In this example we ask at which strain along [0001] under uniaxial stress the maximum zone-centre phonon frequency without LO shift of BiFeO3 (R3c) reaches 544 cm⁻¹, within 1 cm⁻¹. We answer the question with calculations using MACE-MPA-0 in MACE 0.3.16. In the present case, a calculation can be run at -1.5, -1, -0.5 and 0 % only.

At 0 %, the calculated value is 558 cm⁻¹. Since the first run sat at the edge of the available settings and its value was too high, the remaining settings all lie on one side. Of these, −1 % is tried next and gives 549 cm⁻¹. Assuming a straight line through the two most recent points, we expect the target at about −1.56 %. The run at −1.5 %, the nearest available setting, gives 544 cm⁻¹. This lies within the tolerance, and we stop the search at this point.